Using revPBE in GPAW, we calculate the minimum direct gap of 9 crystals of four elements one at a time until we find one at 3.4 eV, within 0.1 eV. Before these calculations, the structures had already been relaxed with PBEsol.

For each candidate we already know the mean atomic mass, as shown below.

```
candidate    structure  mean atomic mass (u)
SiGeN2O           P2_1                    29
BaSrTi2O6           Pm                    42
Mg2Cd4Te5Se       Pmm2                   101
KLiTa2Se6           R3                    88
LiHf2InO6         Pmm2                    57
LaYSc2O6         P-3m1                    41
LuCuIN            P3m1                    95
AlGaSbAs          Pmm2                    73
LuYAl2O6         P-3m1                    41
```

Earlier results for crystals of four elements show that those with a higher mean atomic mass mostly have a smaller minimum direct gap. We use this to guide the choice of candidates.

Our first calculation was for LuCuIN. Its minimum direct gap is 1.3 eV.

This falls short of the target. A candidate with a lower mean atomic mass is needed, and LiHf2InO6, with a mean atomic mass of 57 u, gives 2.5 eV.

The last two results define a straight line that reaches the target at a mean atomic mass of about 29 u. Among those left, SiGeN2O is closest (29 u), and its result is 3.9 eV.

Too high. We therefore moved to a higher mean atomic mass and took LaYSc2O6, with 41 u. It yields 3.4 eV.

That matches the target of 3.4 eV within the tolerance, and the search ends after four runs.